Screening films with (100) faces that contain gold by surface energy

Using PBE in the unnamed code, we calculate the surface energy of 12 films with (100) faces that contain gold one after another until one reaches 1.7 J/m² within 0.1 J/m². The table below lists the mean nearest-neighbour distance of each candidate from earlier calculations.

<table>
<tr><th>candidate</th><th>crystal structure</th><th>film</th><th>mean nearest-neighbour distance (Å)</th></tr>
<tr><td>Na2Au(100)</td><td>I4/mcm</td><td>7.4 Å</td><td>2.938</td></tr>
<tr><td>Au9HgSn2(100)</td><td>C2</td><td>13.1 Å</td><td>2.827</td></tr>
<tr><td>Au4N3F3(100)</td><td>C2</td><td>17.9 Å</td><td>2.014</td></tr>
<tr><td>Zr2Au(100)</td><td>I4/mmm</td><td>8.3 Å</td><td>2.941</td></tr>
<tr><td>AlAu(100)</td><td>P2_1/m</td><td>19.1 Å</td><td>2.609</td></tr>
<tr><td>InAu2Sb(100)</td><td>P2_1/m</td><td>11.2 Å</td><td>2.820</td></tr>
<tr><td>CuAuSn8(100)</td><td>C222</td><td>10.0 Å</td><td>2.736</td></tr>
<tr><td>AuPS4(100)</td><td>I-4</td><td>9.8 Å</td><td>2.118</td></tr>
<tr><td>CsAuBr3(100)</td><td>I4/mmm</td><td>15.9 Å</td><td>2.765</td></tr>
<tr><td>CuAuSn4Bi4(100)</td><td>C2</td><td>9.9 Å</td><td>2.749</td></tr>
<tr><td>LuZrAu4(100)</td><td>C2/m</td><td>8.9 Å</td><td>2.917</td></tr>
<tr><td>AuPdSn8(100)</td><td>C222</td><td>6.6 Å</td><td>2.798</td></tr>
</table>

We rely on earlier results for films with (100) faces that contain gold, in which a larger mean nearest-neighbour distance mostly accompanies a higher surface energy, to select among the candidates.

For CuAuSn8(100), the first candidate, we obtain a surface energy of 0.5 J/m². To bring the value up, we select Zr2Au(100), whose mean nearest-neighbour distance of 2.941 Å is larger, and obtain 1.7 J/m². This crystal therefore matches the target of 1.7 J/m², and the search stops after two runs.